We want to find the strain along [001] under uniaxial stress at which BN (Fmm2) has a mean nearest-neighbour distance of 1.4385 Å, within 0.0020 Å. The runs are done with rev-vdW-DF2, using VASP 6.6.1. We should keep in mind that runs can only be made at the following settings: -3, -2, -1 and 0 %.

A first run at 0 % yields 1.4491 Å. The value so far is too high. Since stretching a crystal usually moves its atoms apart, the next setting should lie on the side this indicates, and so we take -2 %, which gives 1.4283 Å.

A linear estimate from the last two runs puts the target at roughly -1.0 %. The nearest setting is -1 %, which gives 1.4385 Å. This is within the tolerance, and the search is complete after three runs.

It helps to have the runs side by side, so here they are in the order in which they were performed.

```
strain (%)  mean nearest-neighbour distance (Å)
0                                        1.4491
-2                                       1.4283
-1                                       1.4385
```